Search over biaxial strain in the (001) plane for a target volume per atom in Zr2HfN3 (P2/m)

The question addressed here is what biaxial strain in the (001) plane gives Zr2HfN3 (P2/m) a volume per atom of 12.02 Å³, within 0.01 Å³. It is answered by a sequence of SevenNet-0 calculations in SevenNet. Calculations are available only at the following settings: -1.5, -0.75, 0, +0.75 and +1.5 %.

At 0 %, the initial calculation yields 12.10 Å³. So far the result is too high. It is known that stretching a crystal usually gives it more volume. The search therefore moves to -0.75 %, which yields 12.02 Å³. This value meets the target of 12.02 Å³ within the tolerance, which concludes the search.